MACE-MPA-0 calculations in MACE 0.3.16, done one candidate at a time, are used to find which of 12 crystals that contain lanthanum has an elastic constant C33 within 10 GPa of 63 GPa.

From earlier calculations we already know the mean nearest-neighbour distance of every candidate, as the following table shows.

```
candidate   structure  mean nearest-neighbour distance (Å)
RbLaGe2O6      P4/mmm                               2.0897
LaFePS         P4/nmm                               2.5459
LaTi2AgO6      P4/mmm                               2.1081
LaGeB12        P4/mmm                               1.8657
LaScAl2O6      P4/mmm                               1.9987
KLaZnH6          P3m1                               1.9895
La2CuSi        P4/mmm                               3.1817
LaTlS2           R-3m                               3.0133
LiLa2ZnTl2      P-6m2                               3.0423
La2ScInO6          R3                               2.1757
LaGeAs          I-4m2                               2.8141
LaCeO3           P3m1                               2.4110
```

Earlier results for crystals that contain lanthanum show that those with a larger mean nearest-neighbour distance mostly have a lower elastic constant C33, and we use this to guide the choice.

LiLa2ZnTl2 is the first candidate. Its result is 42 GPa. This is too low, so we move to a crystal with a smaller mean nearest-neighbour distance: LaTlS2, with 3.0133 Å. It gives 55 GPa. This crystal meets the target within the tolerance, and no further candidates need to be checked.